Which value of the shear strain between [010] and [001] gives GaIn6As6P (Imm2) the wanted mean nearest-neighbour distance

At which shear strain between [010] and [001] does the mean nearest-neighbour distance of GaIn6As6P (Imm2) come to 2.616 Å, within 0.001 Å? We answered this with PBE calculations in VASP. Only 0, +1.2, +2.4 and +3.6 % are available as settings for the runs.

At 0 %, the result is 2.626 Å.

The result of the first run was too high. That run used a setting at the end of the range, so only one side was left to search. With +2.4 %, the value was 2.617 Å. This lies within the tolerance, which ends the search after two runs.